# Searching point defects in crystals that contain oxygen for a target maximum gap near the Fermi level

We look among 10 point defects in crystals that contain oxygen for a maximum gap near the Fermi level of 5.7 eV within 0.1 eV, calculating one candidate after another with PBE+D3(BJ) in SIESTA.

Known distances to the site's neighbours of the candidates, from earlier calculations:

```
candidate,crystal structure,defect,mean distance to neighbours (Å)
CsHSO4,P2_1/c,"Rb-doped, cell of 28 atoms",3.2150
Na2O,antifluorite,"Mg-doped, cell of 48 atoms",2.1104
ZnO,rock salt,"Sb-doped, cell of 54 atoms",2.2779
Zn3CdO4,R3m,"Li-doped, cell of 32 atoms",1.9957
MgZn5O6,P31m,"F-doped, cell of 36 atoms",2.1886
Mg3Zn5O8,Imm2,"Bi-doped, cell of 32 atoms",2.2925
LaAuO2,P6_3/mmc,25% Cd,2.3663
IClO,R-3,"N-doped, cell of 36 atoms",2.0621
Cu2O,Pn-3m,"N-doped, cell of 24 atoms",1.8046
Si3SnO8,Cmmm,"B-doped, cell of 24 atoms",1.8235
```

Guide: for point defects in crystals that contain oxygen, earlier results show a larger maximum gap near the Fermi level mostly where the distance to the site's neighbours is larger.

The first run, for Li-doped Zn3CdO4, gives 0.5 eV. Too low. Next is Rb-doped CsHSO4, whose distance to the site's neighbours is larger (3.2150 Å). Result: 5.7 eV. The result meets 5.7 eV within the tolerance, and this crystal is the one looked for.